**Finding the biaxial strain in the (001) plane at which Ba2HfPbO6 (P4/mmm) reaches a set density**

The aim is to find the biaxial strain in the (001) plane at which Ba2HfPbO6 (P4/mmm) has a density of 8.18 g/cm³, to within 0.01 g/cm³. The runs use PET-OMAD-S in UPET. We can only run the calculations at -0.75, 0, +0.75 and +1.5 %.

First setting: 0 %. Result: 8.36 g/cm³. So far the result is too high. We know that stretching a crystal usually lowers its density, so the next run uses +0.75 %. It gives 8.27 g/cm³. The linear estimate from the last two runs puts the target near +1.50 %. We run at +1.5 %, the closest setting available, and get 8.18 g/cm³. That result is close enough to the target of 8.18 g/cm³, and we stop after three runs.